## Determination of the biaxial strain in the (001) plane that yields a target in-plane stress in Si2GeSn (P-4m2)

Calculations with PBEsol in Quantum ESPRESSO are used to find the biaxial strain in the (001) plane at which the in-plane stress of Si2GeSn (P-4m2) is 1.06 GPa, within 0.20 GPa. Within the present scheme, calculations are possible exclusively at -2, -1, +1 and +2 %.

Starting at -2 %, the calculation returns -2.61 GPa. The current value is too low. It is known that more stretching needs more tensile stress. The search therefore moves to -1 %, which yields -1.25 GPa. A linear estimate from the last two runs gives about +0.7 %. Since +1 % is the nearest available setting, it is used next, yielding 1.17 GPa. The target, 1.06 GPa, is thus reached within the tolerance after three runs.